For ZnHgSe2 (P3m1), which biaxial strain in the (10-10) plane gives a density of 6.67 g/cm³, to within 0.01 g/cm³? Calculations with TPSS, run in VASP, will tell us. The set of available settings is limited to -1.6, -0.8, 0, +0.8 and +1.6 %.

Starting at 0 %, we obtain 6.60 g/cm³. The value so far is too low. Since stretching a crystal usually lowers its density, the next setting should be -0.8 %, which gives 6.65 g/cm³. We are getting closer but have not yet reached the target. A run further on, at -1.6 %, gives 6.70 g/cm³. The search ends without a match. Settings -1.6 % and -0.8 % are neighbours and their results lie on either side of 6.67 g/cm³, but both miss the tolerance. Of the two, -0.8 % comes closest with 6.65 g/cm³. Joining the two results with a straight line gives an estimate of about -1.12 % for the target.